It was to be found which of 14 crystals that contain nitrogen reaches a minimum direct gap of 1.967 eV, within 0.080 eV. For this, the candidates were calculated one at a time with PBEsol, using VASP 6.6.1.

The mean atomic mass is already known for every candidate and is listed below:

```
candidate          mean atomic mass (u)
Y2GaN3 (I4/mmm)                      48
AlGa6InN8 (P-42m)                    42
Sc2Ga3InN6 (P31m)                    41
ScN (zinc blende)                    29
In2B3N5 (Imm2)                       33
ScAlN2 (Pna2_1)                      25
InAlN2 (Pmn2_1)                      42
YGa2N3 (C2/c)                        45
Al2In2BN5 (I-4m2)                    36
Y2Al3N5 (R-3m)                       33
Sr3PN (Pm-3m)                        62
GaInN2 (P6_3mc)                      53
Sc3AlIn2N6 (P31m)                    40
LuScInN3 (I4mm)                      63
```

Earlier results for crystals that contain nitrogen show that those with a higher mean atomic mass mostly have a smaller minimum direct gap, and this was used to guide the choice of candidates.

The first candidate taken was YGa2N3, and its minimum direct gap came out as 1.700 eV. Too low, so the search moved to a lower mean atomic mass, choosing Sc2Ga3InN6 at 41 u. It gave 2.018 eV. The tolerance is met, so this is the crystal that was being looked for.